The aim is a maximum zone-centre phonon frequency without LO shift of 436.8 cm⁻¹ (within 20.0 cm⁻¹) among 10 crystals with the zinc-blende structure. PBEsol calculations in VASP treat one candidate at a time.

Earlier calculations give the mean nearest-neighbour distance of each candidate, as listed below.

```
candidate  mean nearest-neighbour distance (Å)
GdS                                      2.663
NbC                                      2.078
LiBr                                     2.514
NaBr                                     2.824
InSb                                     2.824
BeSe                                     2.223
AlP                                      2.369
CdO                                      2.197
RbBr                                     3.311
KBr                                      3.169
```

Within crystals with the zinc-blende structure, previous results link a larger mean nearest-neighbour distance mostly to a lower maximum zone-centre phonon frequency without LO shift. The next candidate is chosen with this in mind.

1. The first candidate, BeSe, gives a maximum zone-centre phonon frequency without LO shift of 508.7 cm⁻¹.
2. A larger mean nearest-neighbour distance is needed, and AlP (2.369 Å) is calculated next, returning 433.8 cm⁻¹.

The result matches the target of 436.8 cm⁻¹, so this crystal is the one sought.